Among 8 crystals that contain sodium, a crystal with an elastic constant C11 of 36.38 GPa (tolerance 0.90 GPa) is sought. Each candidate is calculated separately with PBE in GPAW.

The candidates and their volume per atom, as obtained in earlier calculations:

```
candidate,volume per atom (Å³)
Na2S (P6_3/mmc),20.786
Na3Li3As2 (P3m1),21.099
Na3PSe4 (P-42_1c),25.138
NaCaLaI6 (P312),43.574
RbNaAu2 (Heusler),30.356
Na3Li3P2 (P3m1),19.483
Na3Li3Sb2 (P3m1),24.858
NaLiSc2Se4 (P4/mmm),21.145
```

For crystals that contain sodium, earlier results indicate that volume per atom and elastic constant C11 mostly move in opposite directions: a larger volume per atom goes with a lower elastic constant C11. This relation is used to select candidates.

For RbNaAu2, the first crystal calculated, the elastic constant C11 comes out as 25.09 GPa. Below target. Selecting a smaller volume per atom: Na3PSe4, volume per atom 25.138 Å³, result 35.42 GPa. From a linear estimate, the target corresponds to a volume per atom near 24.653 Å³. Na3Li3Sb2, with 24.858 Å³, is the nearest remaining choice and gives 40.12 GPa. Search terminated without result. From the results so far and the search rule, the sought crystal should have a volume per atom between 24.858 Å³ and 25.138 Å³. None of the untried candidates falls in this interval. Closest value obtained: 35.42 GPa, for Na3PSe4.